For HfN (zinc blende), the biaxial strain in the (110) plane is sought that gives a Fermi velocity of 7.42 ×10⁵ m/s to within 0.01 ×10⁵ m/s. Each setting is evaluated with PBEsol in GPAW. Runs can be carried out at -1, 0, +1 and +2 %, and at no other settings.

The first run, at 0 %, gives 7.47 ×10⁵ m/s.

With the result above the target and no direction yet known, a second run at -1 % is needed. It gives 7.49 ×10⁵ m/s.

Drawing a straight line through the two most recent results puts the target near +2.5 %. The closest setting that can be used, +2 %, yields 7.34 ×10⁵ m/s.

As the target lies between the results for 0 % and +2 %, the next setting chosen is +1 %, with a result of 7.42 ×10⁵ m/s.

With this value inside the tolerance, no further runs are needed.